At which biaxial strain in the (001) plane does the density of TiMoN (I-4m2) reach 7.185 g/cm³, within 0.010 g/cm³? PBE calculations in VASP answer this. Only -1.6, -0.8, 0, +0.8 and +1.6 % are available as settings for the runs.

A first calculation at 0 % yields 7.241 g/cm³. The current result is too high. Because stretching a crystal usually lowers its density, the step goes to +0.8 %. It gives 7.187 g/cm³. The result is close enough to 7.185 g/cm³, and the search ends here.